The aim is to find, among 14 crystals that contain hafnium, a crystal whose formation energy is -1.88 eV/atom within 0.10 eV/atom. We use r2SCAN in VASP and calculate one candidate at a time. For each candidate the mean nearest-neighbour distance is already known from earlier calculations:

```json
[
  {"candidate": "SrHfAl2O6 (P4/mmm)", "mean nearest-neighbour distance (Å)": 1.9714},
  {"candidate": "HfVO4 (R-3m)", "mean nearest-neighbour distance (Å)": 2.0713},
  {"candidate": "Hf3WO8 (P-4m2)", "mean nearest-neighbour distance (Å)": 2.0563},
  {"candidate": "Hf3SnO8 (P-4m2)", "mean nearest-neighbour distance (Å)": 2.0392},
  {"candidate": "HfWSi (half-Heusler)", "mean nearest-neighbour distance (Å)": 2.6642},
  {"candidate": "HfTi4VN6 (P3m1)", "mean nearest-neighbour distance (Å)": 2.1246},
  {"candidate": "La2HfTe2N2 (P-6m2)", "mean nearest-neighbour distance (Å)": 2.5852},
  {"candidate": "HfTa2C3 (P-3m1)", "mean nearest-neighbour distance (Å)": 2.2495},
  {"candidate": "Hf3Ta3Al2C4 (P3m1)", "mean nearest-neighbour distance (Å)": 2.3340},
  {"candidate": "HfNbPb2O6 (P4/mmm)", "mean nearest-neighbour distance (Å)": 2.2010},
  {"candidate": "Hf2NbVN4 (P-6m2)", "mean nearest-neighbour distance (Å)": 2.1812},
  {"candidate": "HfTiS4 (P-4m2)", "mean nearest-neighbour distance (Å)": 2.4603},
  {"candidate": "Sr3ZrHfO7 (I4mm)", "mean nearest-neighbour distance (Å)": 2.1907},
  {"candidate": "ZrHfGe2O8 (P-1)", "mean nearest-neighbour distance (Å)": 1.9194}
]
```

Earlier work on crystals that contain hafnium shows that their formation energies mostly grow with their mean nearest-neighbour distances, so the mean nearest-neighbour distance of a candidate is a fair guide to its formation energy.

We start with Hf3Ta3Al2C4, which gives -0.80 eV/atom. Since the value is too high, we move to HfTi4VN6, which has a smaller mean nearest-neighbour distance (2.1246 Å). The result is -1.82 eV/atom. This crystal meets the target of -1.88 eV/atom, so the search stops after two runs.